# Choice of biaxial strain in the (0001) plane for a target volume per atom of Cd7HgTe2S6 (P3m1)

We search for the biaxial strain in the (0001) plane that brings the volume per atom of Cd7HgTe2S6 (P3m1) to 27.4 Å³, within 0.1 Å³, using PBEsol calculations in VASP 6.6.1. Runs can be made at -1, 0, +1 and +2 % and at no other settings.

The run at 0 % comes first and gives 27.1 Å³. Because stretching a crystal usually gives it more volume, a value that is too low points to the next setting, +2 %. It gives 27.7 Å³.

The last two runs, joined by a straight line, point to about +1.0 %. The nearest setting, +1 %, gives 27.4 Å³. The result is within tolerance, which ends the search after three runs.